Which of the crystals that contain tellurium reaches the wanted band gap?

Our aim is a crystal with a band gap of 1.42 eV, within 0.10 eV, among 12 crystals that contain tellurium. We calculate candidates one after the other with vdW-DF-cx in SIESTA. These calculations start from structures that we relax beforehand with PBE.

We already know the mean atomic mass of all candidates, as the following table shows.

```
candidate        structure  mean atomic mass (u)
Na2Te                 Pnma                  57.9
MgTe                P6_3mc                  76.0
Li2Te         antifluorite                  47.2
TaNbTeC               Imm2                 103.4
Mg2Zn2Te3Se            R3m                  80.1
BaAl4PbTe8            P422                 105.2
Hg5Te3Se2              R3m                 154.4
Ge2Sb2Te5               Cm                 114.1
Ag2Te               P2_1/c                 114.4
RbKLa2Te4             C2/m                 114.1
Zn2Hg2TeSeS2            Pm                 100.3
MgZn2Te3              P3m1                  89.6
```

The search relies on earlier results for crystals that contain tellurium, in which a higher mean atomic mass mostly comes with a smaller band gap.

1. Our first calculation, for Zn2Hg2TeSeS2, yields a band gap of 0.16 eV.
2. To bring the value up, we take Na2Te, a crystal with a lower mean atomic mass of 57.9 u. The result is 1.74 eV.
3. A linear estimate from the last two results suggests a mean atomic mass of roughly 66.5 u. The closest remaining candidate is MgTe, with 76.0 u, whose calculation yielded 2.55 eV.
4. For MgTe, the value moves the wrong way despite its mean atomic mass. So mean atomic mass is not the only factor, and the search continues. To bring the value down, we take MgZn2Te3, a crystal with a higher mean atomic mass of 89.6 u. The result is 1.36 eV.

With this result the crystal matches 1.42 eV, and the search stops after four runs.